### Selecting among sheets that contain zirconium by work function

Target: a work function of 4.879 eV, within 0.040 eV, among 10 sheets that contain zirconium. Each candidate is calculated with PBE+D3(BJ) in VASP 6.6.1, one after the other. Earlier calculations provide the mean nearest-neighbour distance for the candidates as follows.

| candidate | form | mean nearest-neighbour distance (Å) |
|---|---|---|
| ZrHf3TeSe7 | single layer | 2.6854 |
| Zr2TiSe5S | 2 layers | 2.5742 |
| ZrHfVTe6 | 2 layers | 2.7983 |
| ZrMoSe4 | single layer | 2.5841 |
| ZrHfTi2Se8 | 2 layers | 2.5853 |
| ZrTiSn2Se8 | single layer | 2.6461 |
| ZrHfNbTe6 | 2 layers | 2.8373 |
| ZrMoS4 | single layer | 2.4503 |
| ZrTe5 | single layer | 2.9000 |
| ZrHf2Te3Se3 | 2 layers | 2.7332 |

In sheets that contain zirconium, the work function is mostly smaller when the mean nearest-neighbour distance is larger, as earlier results show. The search uses this trend to pick candidates.

The search starts with ZrHfTi2Se8, which gives 5.336 eV. The result lies above the target. Next is ZrHf3TeSe7, whose mean nearest-neighbour distance of 2.6854 Å is larger, and the calculation gives 5.017 eV. From the last two results, a linear estimate puts the target at about 2.7287 Å in mean nearest-neighbour distance. Among those left, ZrHf2Te3Se3 is nearest at 2.7332 Å, and its result is 4.918 eV. This crystal is the one that was looked for, and the search ends after three runs.